Aim of this series: the strain along [100] under uniaxial stress giving Sr2TiNbO6 (I4/m) a volume per atom of 12.968 Å³ within 0.010 Å³, found from runs with MACE-MPA-0 in MACE. The runs were limited to -2, -1, 0, +1 and +2 %. No other settings were possible.

A first calculation at 0 % gave 12.910 Å³.

The value so far was too low. Since stretching a crystal usually gives it more volume, the next run used +1 %, on the side this pointed to, and gave 12.969 Å³.

The result lay within the tolerance, so the search stopped there.

Interpolating between runs, exactly 12.968 Å³ would have been reached at about +0.98 %.